I looked for a crystal among 10 films with (010) faces whose ionisation energy is 6.466 eV to within 0.060 eV, computing one at a time with PBEsol in the unnamed plane-wave code. Previous calculations provide the band gap for each candidate, listed below.

```
candidate,crystal structure,film,band gap (eV)
TaNbO5(010),P2_1/m,7.7 Å,2.44
AlGa3As2P2(010),Cm,5.9 Å,0.25
Zn2SiO4(010),Pbam,4.7 Å,1.77
Sn2S3(010),Pnma,7.6 Å,1.63
CdPbAsP(010),Cc,12.9 Å,0.23
SrZnO2(010),Pnma,5.0 Å,1.19
CdSiN2(010),Pna2_1,16.7 Å,1.55
CdGeN2(010),Pna2_1,13.7 Å,1.02
AlGa4As4P(010),Cm,6.0 Å,0.19
TaInO4(010),P2/c,11.6 Å,3.12
```

Among films with (010) faces, those with a larger band gap have mostly had a higher ionisation energy in earlier results. That guides which candidate to try.

Starting with CdGeN2(010): 5.869 eV. Fell short. Next, Zn2SiO4(010), whose band gap is larger at 1.77 eV, gives 5.185 eV. That went against the rule of thumb: Zn2SiO4(010) is further from the target, so more than the band gap matters. As the value fell short of the target, TaInO4(010), whose band gap is larger at 3.12 eV, was calculated next and gave 7.037 eV. A straight line through the last two results puts the target at a band gap of about 2.70 eV. Closest among those left is TaNbO5(010) (2.44 eV), which gives 6.479 eV. This crystal fits, so the search stops.